The task is to find the biaxial strain in the (001) plane at which ZnAl2O4 (spinel) has an electronic permittivity of 3.42, to within 0.01. I use PBE in VASP 6.6.1 for the runs. The workflow only runs at a fixed set of settings, so I can choose among -3, -1.5, 0, +1.5 and +3 % and no other values.

The first run, at 0 %, gives 3.46. The value is above the target. With a single run I cannot tell which direction lowers it, so I try +3 % next and get 3.51.

Drawing a straight line through the last two points, I expect the target at about -2.4 %. The run at -3 %, the nearest setting, gives 3.42. With that, the target is met and no further runs are needed.